## Dependence of the mean nearest-neighbour distance of Hf2Nb2CN3 (Pm) on biaxial strain in the (001) plane

The target is a mean nearest-neighbour distance of 2.194 Å for Hf2Nb2CN3 (Pm), within 0.001 Å. The corresponding biaxial strain in the (001) plane is located by a sequence of r2SCAN calculations in VASP. Only the settings -0.75, 0, +0.75 and +1.5 % are accessible to the calculations.

A first calculation at 0 % gives 2.200 Å. The current value is too high. It is known that stretching a crystal usually moves its atoms apart. The search therefore moves to −0.75 %, which yields 2.195 Å. Since this is within the tolerance, the search terminates here, having required two runs.